We seek the biaxial strain in the (001) plane at which GaAlN2 (P-4m2) has a density of 4.788 g/cm³, within 0.008 g/cm³. The answer comes from MACE-MPA-0+D3(BJ) calculations in MACE 0.3.16. We can compute results at -2, -1, 0, +1 and +2 %, and at no other setting.

The first run, at 0 %, gives 4.745 g/cm³. The current result is too low. Because stretching a crystal usually lowers its density, the search turned to -1 %, which gave 4.787 g/cm³. This matches the target within the tolerance, so the search ends after two runs.